This section seeks the biaxial strain in the (010) plane at which Sc3InO6 (Cm) attains a minimum direct gap of 3.303 eV, to within 0.020 eV, using PBEsol as implemented in SIESTA. Calculations are available only at 0, +1.2, +2.4 and +3.6 %, so the answer can be given only in terms of these settings.

The search begins at 0 %, where the calculation yields 3.515 eV. With the first run at one end of the range producing a value that was too high, only settings lying on one side were left to examine. Of these, +1.2 % came next, and the result was 3.421 eV. A linear estimate based on the last two runs puts the target near +2.7 %. Since the closest setting available is +2.4 %, the run is made there, with a result of 3.317 eV. This falls within the tolerance around the target of 3.303 eV, so the search closes after three runs.